**Si (diamond): setting the mean nearest-neighbour distance by changing the share of Si replaced by Sn**

This search looks for the share of Si replaced by Sn at which the mean nearest-neighbour distance of Si (diamond) comes to 2.5916 Å, within 0.0200 Å. Each run uses PBEsol in VASP. Only the values 0, 37.5, 50, 75 and 100 % can be sampled in the calculations.

A first run at 0 % yields 2.3537 Å. Run one used the outermost setting, and the value came out too low. The remaining settings are all on one side. The search moved to 37.5 %. This run gave 2.4681 Å.

From a straight line through the last two points, the target lies at about 78 %. The run at 75 % gives 2.6760 Å. The last two runs, joined by a straight line, point to about 60 %. At 50 %, the nearest available setting, the result is 2.5971 Å. The result is within the tolerance, so the search stops. In total we made four runs.

The table below lists all runs in the order in which they were made.

| share replaced (%) | mean nearest-neighbour distance (Å) |
|---|---|
| 0 | 2.3537 |
| 37.5 | 2.4681 |
| 75 | 2.6760 |
| 50 | 2.5971 |